At which biaxial strain in the (0001) plane does the density of Si3Ge (P3m1) reach 3.08 g/cm³, within 0.01 g/cm³? Calculations with Tersoff in LAMMPS 22 Jul 2025 answer this question. Calculations can only be run at -3, -1.5, 0, +1.5 and +3 %.

At 0 %, the first run gives 3.16 g/cm³. It is known that stretching a crystal usually lowers its density. As the current value is too high, the next setting is +3 %, and it gives 3.02 g/cm³.

A straight line through the last two runs reaches the target at about +1.7 %. The nearest available setting is +1.5 %, which gives 3.08 g/cm³. The target of 3.08 g/cm³ is met within the tolerance, and no further runs are needed.

Listed in the following table are all runs, in the order they were made.

| strain (%) | density (g/cm³) |
|---|---|
| 0 | 3.16 |
| 3 | 3.02 |
| 1.5 | 3.08 |